# Finding the share of Se replaced by S that gives CdSe (wurtzite) a set density

The task: find the share of Se replaced by S that gives CdSe (wurtzite) a density of 5.3 g/cm³, within 0.1 g/cm³. We calculate with PBEsol in the unnamed plane-wave code. We can run the calculation only at 0, 16.7, 50, 83.3 and 100 %.

At 100 % the calculation gives 4.9 g/cm³. With the first run placed at the extreme end of the range and its result too low, the search could only move in one direction. 50 % was therefore tried next, giving 5.3 g/cm³. That is close enough to 5.3 g/cm³, and we stop here after two runs.